### Search over pressure for a chosen lattice parameter c of ZrNCl (R-3m)

Search over pressure for ZrNCl (R-3m): the lattice parameter c should come to 26.9140 Å within 0.0700 Å. Calculations: PBE+D3(BJ), VASP 6.6.1. Only the settings 0, 1.5, 3 and 4.5 GPa are open for runs.

At 4.5 GPa the calculation gives 26.1788 Å.

The value so far is too low. Since pressure usually shortens the lattice parameters, the next setting is 1.5 GPa, which gives 26.8986 Å. That lies close enough to the target of 26.9140 Å, and the search stops here after two runs.